The aim here is to find the pressure at which the volume per atom of YNbO4 (P-4m2) reaches 11.18 Å³, to within 0.04 Å³. This was done with calculations using PBEsol in ABINIT. Because the available runs cover just 0, 3, 6 and 12 GPa, the question can only be answered to the resolution of these settings.

I started at 0 GPa, which gives 11.25 Å³. It is known that pressure lowers the volume per atom. As the result up to this point was too high, this pointed towards 3 GPa, which gave 11.07 Å³. Although 11.18 Å³ falls between the results for the adjacent settings 0 GPa and 3 GPa, neither result is within the tolerance, so no suitable setting was found. The best available is 0 GPa, which gives 11.25 Å³. A linear estimate between the two places the target at about 1.2 GPa.